12 crystals that contain cobalt are candidates. Goal: formation energy -0.22 eV/atom within 0.03 eV/atom. The formation energy of each is computed in turn with PBE in GPAW. The table below lists the mean nearest-neighbour distance of every candidate, taken from earlier calculations.

| candidate | mean nearest-neighbour distance (Å) |
|---|---|
| Ta9Co2S6 (P-62m) | 2.4643 |
| CoNiMo2Si8 (P2/m) | 2.3398 |
| Al3CoNiIr (P4mm) | 2.5171 |
| Zr2MnCoSe2 (R3m) | 2.5116 |
| TiTa2Co9 (P-3m1) | 2.5456 |
| HfCo2MoSi2 (Pmn2_1) | 2.4035 |
| Al4CoNi (P4/nmm) | 2.4552 |
| LaMnCo (Imma) | 2.7258 |
| Co3O4 (Fd-3m) | 1.9330 |
| TiFeCoNi (P4mm) | 2.4804 |
| AlCoCu (P3m1) | 2.5065 |
| MnCoNiSn (F-43m) | 2.6142 |

Among crystals that contain cobalt, a larger mean nearest-neighbour distance mostly goes with a higher formation energy, according to earlier results. The search uses this. Candidate 1, MnCoNiSn: formation energy -0.10 eV/atom. A candidate with a smaller mean nearest-neighbour distance should bring the value down. The next one is TiTa2Co9, whose mean nearest-neighbour distance is 2.5456 Å, and it gives -0.24 eV/atom. This crystal matches the target of -0.22 eV/atom. The search ends after two runs.